## Search for the pressure that gives SrCl2 (fluorite) a target lattice parameter a

The pressure is to be found at which SrCl2 (fluorite) has a lattice parameter a of 6.88 Å, within 0.01 Å. Calculations are done with PET-OMAD-S in UPET 0.3.1. Runs are restricted to the settings 0, 0.5, 1 and 1.5 GPa.

At 0 GPa, the first result is 6.91 Å. So far the result is too high. It is known that pressure usually shortens the lattice parameters. The next setting was therefore 1 GPa, which gave 6.85 Å. The last two runs, joined by a straight line, point to about 0.50 GPa. At 0.5 GPa, the nearest available, 6.88 Å is obtained. The target is reached within the tolerance, and the search is stopped.